Let's find the strain along [100] under uniaxial stress at which the mean nearest-neighbour distance of HfNb5N6 (C2/m) hits 2.202 Å, within 0.001 Å. We use MACE 0.3.16 with MACE-MPA-0 for each run. The list of possible settings is short: -3.6, -2.4, -1.2 and 0 %. Nothing outside that list can be run.

At -3.6 %, our first calculation comes out at 2.195 Å.

The result is too low. It helps to recall that stretching a crystal usually moves its atoms apart. Following that, we try -1.2 %, which gives 2.202 Å. This is close enough to 2.202 Å, and we can stop after two runs.